## Which of the films that contain zinc comes closest to a target band gap

The question is which of 10 films that contain zinc has a band gap of 0.41 eV, within 0.07 eV. The band gap is calculated with PBE in GPAW 26.7.0, one candidate at a time. Earlier calculations give the mean nearest-neighbour distance of every candidate, listed below.

| candidate | crystal structure | film | mean nearest-neighbour distance (Å) |
|---|---|---|---|
| ZnCuS2(010) | Pmc2_1 | 6.5 Å | 2.254 |
| ZnHgSe2(11-20) | R3m | 4.2 Å | 2.465 |
| YZnAsO(100) | P4/nmm | 5.9 Å | 2.308 |
| ZnBi(001) | Pbca | 12.7 Å | 2.694 |
| MnZn2Cu(110) | P4/mmm | 7.7 Å | 2.585 |
| ZnO(10-10) | wurtzite | 8.5 Å | 1.925 |
| Zn2CdO3(010) | Imm2 | 10.2 Å | 1.984 |
| BaZn2Ga2(100) | P4/nmm | 6.8 Å | 2.783 |
| ZnGeAs2(110) | I-42d | 10.2 Å | 2.449 |
| MgZnO2(11-20) | R3m | 9.8 Å | 1.945 |

Earlier results for films that contain zinc show that those with a larger mean nearest-neighbour distance mostly have a smaller band gap, which helps guide the choice.

I began with MgZnO2(11-20) and got a band gap of 1.86 eV.

With the last result too high, MnZn2Cu(110) follows (mean nearest-neighbour distance 2.585 Å, which is larger), and it gives 0.00 eV.

The last two results, joined by a straight line, reach the target at a mean nearest-neighbour distance of about 2.444 Å. So next is ZnGeAs2(110), with 2.449 Å, giving 0.44 eV.

Close enough: this is the crystal that was wanted.